The question is which of 13 crystals of two elements has a band gap of 2.96 eV, within 0.10 eV. The band gap is calculated for one candidate at a time with HSE06+D3(BJ) in VASP. Values of mean nearest-neighbour distance known from earlier calculations are listed below for each candidate:

```
candidate           mean nearest-neighbour distance (Å)
CS2 (rutile)                                      1.540
CdSe (P6_3/mmc)                                   2.620
InS (R3m)                                         2.500
Se2C (rutile)                                     1.684
HgS (P3_221)                                      2.386
SiO2 (CdI2 type)                                  1.778
ZnS (P6_222)                                      2.353
SnS2 (P6_3mc)                                     2.544
TiO2 (R3m)                                        1.979
CrO2 (R3m)                                        1.871
CdSe (zinc blende)                                2.621
InSe (R3m)                                        2.622
CdSe (NiAs type)                                  2.811
```

For crystals of two elements, earlier results show that a larger mean nearest-neighbour distance mostly goes with a smaller band gap. This was used to guide the choice. CrO2 was calculated first and gives 0.66 eV. To bring the result up, CS2 was tried, having a smaller mean nearest-neighbour distance of 1.540 Å. It gives 3.79 eV. Taking the last two results as a straight line, the target corresponds to a mean nearest-neighbour distance of roughly 1.628 Å. Se2C (1.684 Å) is the nearest remaining candidate, and 2.86 eV is obtained for it. This crystal is thus the one that was sought, found after three runs.